In this example we ask which of 14 crystals that contain niobium has a density of 7.086 g/cm³, within 0.200 g/cm³. The density is calculated for one candidate at a time, using MACE-MPA-0 in MACE. The table below gives the mean atomic mass of each candidate, which is known in advance.

\begin{tabular}{lr}
\hline
candidate & mean atomic mass (u) \\
\hline
NbPt4MoSi6 (Pm) & 94.8 \\
Ta2Nb4C3 (C2/m) & 85.5 \\
K2NbRuO6 (Fm-3m) & 36.8 \\
NbCrWN3 (P3m1) & 61.8 \\
CaNbVO6 (P-1) & 31.1 \\
Nb8N5 (P4/mmm) & 62.6 \\
TaNbCo6 (P-6m2) & 78.4 \\
SrNbO3 (Cmcm) & 45.7 \\
KLi3Nb4O12 (R3) & 31.2 \\
Ti2NbMoN4 (P4/mmm) & 42.6 \\
Ta3Nb3Si4 (Amm2) & 93.4 \\
Hf3Nb3C5 (Cm) & 79.5 \\
TiNb2N3 (Immm) & 45.9 \\
KSrZrNbO6 (F-43m) & 40.7 \\
\hline
\end{tabular}

Among crystals that contain niobium, a higher mean atomic mass has mostly gone together with a higher density in earlier results. This helps us decide which candidate to try next. We begin with SrNbO3. Its density comes out as 5.731 g/cm³. This is too low, so we next choose a crystal with a higher mean atomic mass: NbCrWN3, whose mean atomic mass is 61.8 u. It gives 10.378 g/cm³. Assuming a straight line through the two most recent points, the target should correspond to a mean atomic mass of about 50.4 u. We therefore calculate TiNb2N3, whose mean atomic mass of 45.9 u is closest, and obtain 7.279 g/cm³. With this result we have found the crystal we were looking for, and no further candidates need to be examined.